Which of the films with (010) faces had the wanted ionisation energy

To find which of 11 films with (010) faces reached an ionisation energy of 5.70 eV, within 0.04 eV, candidates were calculated singly with PW91 in GPAW. Before these calculations, the crystal structures had been relaxed with PBE.

The band gap of the candidates had been calculated before, and the values appear in the table below.

<table>
<tr><th>candidate</th><th>crystal structure</th><th>film</th><th>band gap (eV)</th></tr>
<tr><td>MgSiN2(010)</td><td>Pna2_1</td><td>16.2 Å</td><td>3.0</td></tr>
<tr><td>Mg2TeS(010)</td><td>Cm</td><td>6.5 Å</td><td>2.4</td></tr>
<tr><td>GaInAsP(010)</td><td>Pmc2_1</td><td>21.5 Å</td><td>0.6</td></tr>
<tr><td>Al2Ga4Sb4AsP(010)</td><td>–</td><td>9 Å, P at the surface</td><td>0.7</td></tr>
<tr><td>K2Au2GeSe4(010)</td><td>–</td><td>10 Å, Se at the surface</td><td>1.4</td></tr>
<tr><td>MgHf2O5(010)</td><td>Cmcm</td><td>10.4 Å</td><td>3.6</td></tr>
<tr><td>Al2GaSbAs2(010)</td><td>–</td><td>12 Å, Sb at the surface</td><td>0.6</td></tr>
<tr><td>MgZnCd2Te4(010)</td><td>Cm</td><td>9.2 Å</td><td>1.7</td></tr>
<tr><td>Si3Ge4SnPbC(010)</td><td>Cm</td><td>3.9 Å</td><td>0.6</td></tr>
<tr><td>K6Au6Ge3Te4Se8(010)</td><td>–</td><td>10 Å, Te at the surface</td><td>1.3</td></tr>
<tr><td>GeSn2Te2Se(010)</td><td>P2_1/m</td><td>6.5 Å</td><td>0.7</td></tr>
</table>

For films with (010) faces, earlier results suggested that a larger band gap usually meant a higher ionisation energy, so the search followed that lead.

First came Si3Ge4SnPbC(010), and its ionisation energy turned out to be 4.82 eV. The result fell short, so a crystal with a larger band gap came next. MgZnCd2Te4(010), at 1.7 eV, gave 5.47 eV. According to a linear estimate, the target corresponded to a band gap of about 2.1 eV. The best match left was Mg2TeS(010), at 2.4 eV, giving 5.72 eV. Mg2TeS(010) met the target with 5.72 eV, after three runs.